At what strain along [010] under uniaxial stress does the mean nearest-neighbour distance of Mo5SiB2 (I4/mcm) reach 2.2913 Å, to within 0.0006 Å? We answer this with PBEsol calculations in GPAW. Since calculations could be done at -0.5, 0, +0.5 and +1 % only, the question must be answered among these values.

Starting at 0 %, we find 2.2901 Å. At present the result is too low. We know that stretching a crystal usually moves its atoms apart, and this points towards +0.5 %. That setting gives 2.2932 Å. The results for the adjacent settings 0 % and +0.5 % straddle 2.2913 Å, and neither is close enough. Of the two, 0 % is nearer, giving 2.2901 Å. Drawing a straight line between the two results, one would expect to reach the target at about +0.19 %.